The biaxial strain in the (0001) plane at which Cd4Te2SeS (R3m) has a density of 5.43 g/cm³ (tolerance 0.01 g/cm³) is determined from a series of PET-OMat-S+D3(BJ) calculations with UPET 0.3.1. Calculations are available only at 0, +1.5, +3 and +4.5 %.

An initial calculation at 0 % gives 5.53 g/cm³.
The result is too high. The next setting, +3 %, was taken on the side indicated by the fact that stretching a crystal usually lowers its density. It gave 5.34 g/cm³.
A straight line through the last two results puts the target near +1.6 %. At +1.5 %, the nearest setting available, the value is 5.43 g/cm³.
This satisfies the tolerance for the target value 5.43 g/cm³, and the search ends after three runs.